The question is which of 9 crystals that contain boron has a volume per atom of 11.119 Å³, within 0.100 Å³. It is answered by calculating the volume per atom of the candidates one by one, with rVV10 in VASP 6.6.1.

The mean atomic mass of each candidate is already known and is listed in the following table.

| candidate | structure | mean atomic mass (u) |
|---|---|---|
| GaB2N3 | R32 | 22.2 |
| InB2N3 | R32 | 29.7 |
| B2AsN | C2/m | 27.6 |
| B4C | R-3m | 11.1 |
| BPO4 | I-4 | 17.6 |
| AlB2N3 | R32 | 15.1 |
| CoNi2PtB2 | Fmm2 | 65.5 |
| BN | R3m | 12.4 |
| B2AsN | P-3m1 | 27.6 |

Earlier results for crystals that contain boron show that those with a higher mean atomic mass mostly have a larger volume per atom. This is used to guide the choice of the next candidate. A value of 7.431 Å³ is obtained for B4C, the first candidate. This result is too low, so a crystal with a higher mean atomic mass is chosen next: B2AsN (C2/m), whose mean atomic mass is 27.6 u. It gives 11.325 Å³. The result lies above the target. For this reason GaB2N3 is taken next, as its mean atomic mass is lower (22.2 u). A value of 11.064 Å³ is obtained. With this crystal the target is reached, so no further candidates need to be calculated.